Among 10 crystals that contain zinc, we look for one with an effective electron mass of 0.265 mₑ ± 0.010 mₑ. Candidates are calculated one by one with TASK in GPAW. The geometries come from a prior relaxation with PBE. Table: band gap for each candidate, from earlier calculations.

| candidate | structure | band gap (eV) |
|---|---|---|
| ZnHgS2 | P6_3mc | 1.548 |
| ZnBe2Cd4HgSe8 | Cm | 1.788 |
| CaZnAsI | Pmm2 | 2.421 |
| Zn2SiGeP4 | I-4 | 1.685 |
| ZnBeSe2 | I-42d | 4.030 |
| Zn2HgSeS2 | P3m1 | 0.683 |
| ZnSiN2 | R3m | 1.632 |
| ZnBeO2 | I-42d | 4.029 |
| ZnHgSe2 | P6_3mc | 0.865 |
| ZnPbTeSe | R3m | 1.663 |

In earlier results for crystals that contain zinc, band gaps and effective electron masses mostly rise together. A larger band gap thus suggests a larger effective electron mass. The first candidate is ZnPbTeSe. Its effective electron mass comes out as 0.546 mₑ. Too high, so next a crystal with a smaller band gap: ZnHgSe2, at 0.865 eV. It gives 0.084 mₑ. A linear estimate puts the target at a band gap of about 1.178 eV. ZnHgS2, at 1.548 eV, is the nearest remaining candidate and gives 0.163 mₑ. Too low, so next a crystal with a larger band gap: ZnSiN2, at 1.632 eV. It gives 0.263 mₑ. This matches the target of 0.265 mₑ, so this crystal is the one sought. The search ends after four runs.